Our search covers 8 crystals that contain calcium. The target is a volume per atom of 25.76 Å³ with a tolerance of 0.50 Å³. Each step is one calculation with SevenNet-0+D3(BJ) in SevenNet.

The mean atomic mass of every candidate is known beforehand and is shown below.

\begin{tabular}{lrr}
\hline
candidate & structure & mean atomic mass (u) \\
\hline
Ca3PbO & Pm-3m & 68.69 \\
Ca2ScNbO6 & P4/mmm & 31.40 \\
SrCaTi2O6 & Fm-3m & 31.94 \\
BaCaS2 & R-3m & 60.38 \\
BaSrCa2F8 & P2/m & 38.09 \\
CaCdCl4 & C2/m & 49.05 \\
CaZn3O4 & Cm & 37.53 \\
CaTi2PbO6 & Pmm2 & 43.90 \\
\hline
\end{tabular}

Among crystals that contain calcium, a higher mean atomic mass has mostly gone with a larger volume per atom in earlier results. This helps us decide which candidate to try.

We begin with CaZn3O4. Its volume per atom comes out as 13.34 Å³. Too low. To bring the value up, we move to a higher mean atomic mass. The next candidate is BaCaS2 with 60.38 u, and it gives 27.19 Å³. Too high. To bring the value down, we move to a lower mean atomic mass. The next candidate is CaCdCl4 with 49.05 u, and it gives 25.95 Å³. That value is near enough to the target, and we stop here with this crystal.